The task is to find the biaxial strain in the (0001) plane at which Al6GaN7 (R3m) has a band gap of 2.85 eV, to within 0.02 eV. The calculations use LDA in CP2K. The crystal structures were relaxed beforehand with PBEsol, a different method from the one used for the values here. Keep in mind that runs exist only for -3, -1.5, 0, +1.5 and +3 %, so the answer must be one of these settings.

The search starts at 0 %, and the value there is 2.79 eV. The value is below the target. One run alone does not show the direction, so we try -1.5 % next and obtain 2.67 eV. Since the last step led away from the target, we try the other side, at +1.5 %, where the value is 2.88 eV. No available setting meets the target. Of the neighbouring settings 0 % and +1.5 %, whose results bracket 2.85 eV, neither is close enough, and +1.5 % comes nearest with 2.88 eV. Linear interpolation between them puts the target at about +1.0 %.